# Exercise: adjusting the biaxial strain in the (001) plane to set the mean nearest-neighbour distance of Ag2PbO2 (C2/c)

For Ag2PbO2 (C2/c), which biaxial strain in the (001) plane gives a mean nearest-neighbour distance of 2.1589 Å, to within 0.0004 Å? Calculations with CHGNet 0.3.0, run in the chgnet package, will tell us. Calculations can only be run at the following settings: -1.5, 0, +1.5 and +3 %.

The first run, at 0 %, gives 2.1569 Å. The value so far is too low. Since stretching a crystal usually moves its atoms apart, the next setting should be +1.5 %, which gives 2.1591 Å. As this falls within the tolerance, we stop the search, having made two runs in total. For exactly 2.1589 Å, interpolation between the runs gives about +1.36 %.